# Finding the biaxial strain in the (010) plane that gives TaNbAl2O8 (Cm) the wanted minimum direct gap

At which biaxial strain in the (010) plane does the minimum direct gap of TaNbAl2O8 (Cm) reach 3.933 eV, within 0.006 eV? We answer this with calculations using PBE in GPAW 26.7.0. Only the settings -2.4, -1.2, 0, +1.2 and +2.4 % can be used for the runs, so we have to pick from this list.

The calculation at 0 % comes first and gives 3.896 eV. The result is too low, but a single run does not show which way to move. A second run at +1.2 % gives 3.867 eV. A linear estimate based on the last two runs points to about −1.5 %. At −1.2 %, the nearest available setting, the result is 3.930 eV. We have hit the target of 3.933 eV closely enough, so no more runs are needed. In total the search took three runs.